The task is to find, among 12 crystals that contain aluminium, a crystal with a minimum direct gap of 6.2 eV, to within 0.1 eV. Each candidate is calculated separately with PBE in GPAW 26.7.0. Known values of the mean nearest-neighbour distance from earlier calculations are given for all candidates in the table below.

```json
[
  {"candidate": "YAl2N3", "structure": "Cmcm", "mean nearest-neighbour distance (Å)": 2.002},
  {"candidate": "Al4SbAs3", "structure": "I-42m", "mean nearest-neighbour distance (Å)": 2.511},
  {"candidate": "Al3AsP2", "structure": "Pmm2", "mean nearest-neighbour distance (Å)": 2.404},
  {"candidate": "Al2InAsP2", "structure": "Imm2", "mean nearest-neighbour distance (Å)": 2.433},
  {"candidate": "LiAlO2", "structure": "R-3m", "mean nearest-neighbour distance (Å)": 1.986},
  {"candidate": "Al2BAs3", "structure": "P3m1", "mean nearest-neighbour distance (Å)": 2.287},
  {"candidate": "BaLaAlO4", "structure": "I4mm", "mean nearest-neighbour distance (Å)": 2.153},
  {"candidate": "Ca2TaAlO6", "structure": "P4/mmm", "mean nearest-neighbour distance (Å)": 2.058},
  {"candidate": "AlGa2AsP2", "structure": "I-4m2", "mean nearest-neighbour distance (Å)": 2.415},
  {"candidate": "Al3GaSb4", "structure": "P-43m", "mean nearest-neighbour distance (Å)": 2.691},
  {"candidate": "Al2CdS4", "structure": "I-4", "mean nearest-neighbour distance (Å)": 2.318},
  {"candidate": "ScAlBi2O6", "structure": "R3", "mean nearest-neighbour distance (Å)": 2.034}
]
```

Among crystals that contain aluminium, a larger mean nearest-neighbour distance has mostly gone with a smaller minimum direct gap in earlier results. The search uses this to choose candidates.

The search begins with Al2InAsP2, which gives 1.3 eV. We need a higher value and therefore a smaller mean nearest-neighbour distance. The next candidate, LiAlO2 (1.986 Å), yields 6.2 eV. The result matches the target of 6.2 eV, so this is the crystal sought. The search ends after two runs.